On the choice of biaxial strain in the (001) plane for a given minimum direct gap of Hg2SO4 (P2/c)

Calculations with LDA, performed in CP2K, are used to determine the biaxial strain in the (001) plane at which the minimum direct gap of Hg2SO4 (P2/c) equals 2.21 eV to within 0.02 eV. All structures were first relaxed using r2SCAN+D3(BJ), and the present calculations were performed on these relaxed structures. Within this study, a crystal can be evaluated at -1.2, 0, +1.2 and +2.4 % only.

At 0 %, the initial calculation yields 2.46 eV. The result lies above the target. To establish which way to proceed, the calculation is repeated at +2.4 %, with the result 2.22 eV. This is within the tolerance around the target, and no further runs are needed. The search required two runs in total.